## Biaxial strain in the (111) plane required for a given density of Si (diamond)

The biaxial strain in the (111) plane is sought at which Si (diamond) has a density of 2.209 g/cm³, with a tolerance of 0.008 g/cm³. Calculations with rSCAN in GPAW decide the question. The set of permitted settings is restricted to -1.5, 0, +1.5 and +3 %.

A first calculation at 0 % returns 2.316 g/cm³. The setting +1.5 % is chosen next, since the value so far is too high and stretching a crystal usually lowers its density. The calculation at +1.5 % gives 2.262 g/cm³.

The linear estimate based on the last two runs is +3.0 %. At +3 %, the nearest setting available, the result is 2.208 g/cm³. The deviation from 2.209 g/cm³ is within the tolerance. The search is complete after three runs.